This entry determines, by calculations with CHGNet 0.3.0 in the chgnet package, the pressure that brings the density of AlGaAsP (Pmc2_1) to 3.908 g/cm³ within 0.006 g/cm³. Results can be obtained at 0, 0.5, 1, 1.5 and 2 GPa and at no other setting.

The first calculation, at 0 GPa, yields 3.806 g/cm³.

The search has so far produced a value that is too low. Because pressure raises the density, it proceeds to 0.5 GPa, where the result is 3.839 g/cm³.

The straight line through the two most recent results meets the target at about 1.55 GPa. The nearest possible setting is 1.5 GPa, and it gives 3.907 g/cm³.

That result lies within the tolerance, and the search is complete.

The complete sequence of runs is tabulated below.

| pressure (GPa) | density (g/cm³) |
|---|---|
| 0 | 3.806 |
| 0.5 | 3.839 |
| 1.5 | 3.907 |